We want to find the biaxial strain in the (0001) plane at which Mg4Zn3O7 (R-3m) has a mean nearest-neighbour distance of 2.13 Å, give or take 0.01 Å. The runs use rigid-ion Morse in LAMMPS. The set of settings that can be run is fixed to -1.2, 0, +1.2 and +2.4 %.

Our first setting is 0 %, which gives 2.10 Å. Running +2.4 % next gives 2.13 Å. This setting was chosen because the value was too low and stretching a crystal usually moves its atoms apart. This meets the target within the tolerance. The search took two runs in total.